For Ga4Ru3 (C2/m), the question is which biaxial strain in the (100) plane brings the in-plane stress to -0.81 GPa within 0.10 GPa. Calculations with PET-MAD-S 1.6 in UPET were used to find out. The calculations were limited to the settings -1, -0.5, +0.5 and +1 %. Any answer therefore refers to one of these values rather than to a point in between.

The search began with a run at -1 %, giving -1.60 GPa.

It is known that more stretching needs more tensile stress. As the result up to this point was too low, this pointed towards +0.5 %, which gave 0.57 GPa.

A linear estimate based on the last two runs gives about -0.45 %. The nearest available setting is -0.5 %, and there the result is -0.85 GPa.

Since this is within the tolerance, the search stopped at this point, having taken three runs.

A summary of each run, in the sequence in which they were made, is given in the table below.

```
strain (%)	in-plane stress (GPa)
-1	-1.60
0.5	0.57
-0.5	-0.85
```